**Screening crystals of space group R3m for a target minimum direct gap**

Here we search for a minimum direct gap of 1.185 eV, within 0.060 eV, among 15 crystals of space group R3m. Candidates are calculated one at a time with vdW-DF-cx in SIESTA.

From earlier calculations we already know the volume per atom of every candidate. Here they are:

```
candidate,volume per atom (Å³)
MgCdTe2,34.592
Ca2Zn5O7,13.347
GaInS2,24.063
WTe2,25.497
Mg2PCl,25.803
WSe2,20.449
AlCdSbSe,29.203
GaAlP2,21.159
Al5Sb3As2,27.232
GePbSeS,24.542
WTeS,21.253
ScInH2F2,15.618
GeSb2Te3Se,30.053
WS2,17.673
MgZnO2,12.176
```

We pick candidates with one trend in mind. In earlier results for crystals of space group R3m, a larger volume per atom mostly came with a smaller minimum direct gap. The first candidate is ScInH2F2, and its minimum direct gap comes out as 1.470 eV. The result is above the target. We therefore pick a crystal with a larger volume per atom, WS2 (17.673 Å³), and get 1.951 eV. WS2 does not follow the rule of thumb and moves us away from the target. The volume per atom is only a rough guide, so we carry on. We need a lower result, which points to a larger volume per atom. WTe2, with 25.497 Å³, gives 1.145 eV. At 1.145 eV, the result for WTe2 meets the target of 1.185 eV. In total, three runs were made.